The aim is a minimum direct gap of 0.409 eV for SiGe (I-4m2), within 0.009 eV, by changing the strain along [110] under uniaxial stress. Each setting was calculated with PBEsol, using VASP. Keep in mind that we can only run the calculations at 0, +1, +2 and +3 %, so the answer has to be one of those settings.

A first run at 0 % gives 0.464 eV. Starting at an extreme setting has a useful consequence here: the value was too high, so every remaining candidate lies on the same side. The next run used +2 % and returned 0.335 eV. If the value changed linearly, the target would be reached near +0.9 %. So the next run is at +1 %, the nearest setting available, giving 0.404 eV. Since this is within the tolerance, the search is finished, with three runs in total.